Calculations with PBE in GPAW 26.7.0 were used to find the strain along [110] under uniaxial stress at which the volume per atom of GePb4C3 (P-43m) is 22.23 Å³, within 0.02 Å³. The setting can only take the values -1.5, -0.75, 0, +0.75 and +1.5 %.

At 0 % the result is 22.30 Å³.

The value so far is too high. Since stretching a crystal usually gives it more volume, the next setting to try is −0.75 %, which gives 22.23 Å³. The target was 22.23 Å³, and this result is within the tolerance, which ends the search.